# Biaxial strain in its plane and the film height of HfSnSe3S (single layer)

Target: a film height of 3.06 Å (within 0.01 Å) for HfSnSe3S (single layer). The biaxial strain in its plane is varied and each setting is calculated with PBEsol in GPAW 26.7.0. The entries for this crystal cover -1.5, 0, +1.5 and +3 % and no other settings.

Starting at 0 %, the run gives 3.17 Å. Above target, direction unknown: a run at +1.5 % gives 3.12 Å. A linear estimate through the last two points gives about +3.3 %, so the next run is at +3 %. It yields 3.06 Å. This satisfies the tolerance. No more settings are tried.

The table that follows lists each run described above, in order.

| strain (%) | height (Å) |
|---|---|
| 0 | 3.17 |
| 1.5 | 3.12 |
| 3 | 3.06 |